Which of the crystals that contain silicon reaches a given bulk modulus

We calculate the bulk modulus of 10 crystals that contain silicon one by one with SevenNet-l3i5+D3(BJ) in SevenNet until one reaches 201.63 GPa within 4.00 GPa. Earlier calculations give the volume per atom of each candidate, as the following table lists.

```
candidate          volume per atom (Å³)
Ti2SiGeO8 (I-4m2)                 10.23
SiGePb2O8 (Pm)                    11.27
Hf2SiGeO8 (I-4m2)                 11.25
Si3Sn3N8 (Imm2)                   10.88
SiSn3O8 (C2/m)                    11.14
SiSbTe3 (R-3)                     30.67
Hf2SiGeO8 (I-4)                   10.06
SiGeSn2O8 (P2/m)                  10.48
Zr2SiGeO8 (I-4m2)                 11.59
Si2GeSnO8 (Pm)                     9.33
```

The choice follows a trend from earlier results for crystals that contain silicon: where the volume per atom is larger, the bulk modulus is mostly lower. The search starts at SiGePb2O8, whose bulk modulus is 139.27 GPa. This is too low, so we turn to a crystal with a smaller volume per atom: Hf2SiGeO8 (I-4), with 10.06 Å³, which gives 235.41 GPa. This is too high, so we turn to a crystal with a larger volume per atom: Hf2SiGeO8 (I-4m2), with 11.25 Å³, which gives 220.56 GPa. After three runs, the search ends without a match. The results so far and the rule that guides the search place the wanted crystal at a volume per atom between 11.25 Å³ and 11.27 Å³, yet none of the untried candidates falls in this range. The closest result is that of Hf2SiGeO8 (I-4m2), at 220.56 GPa.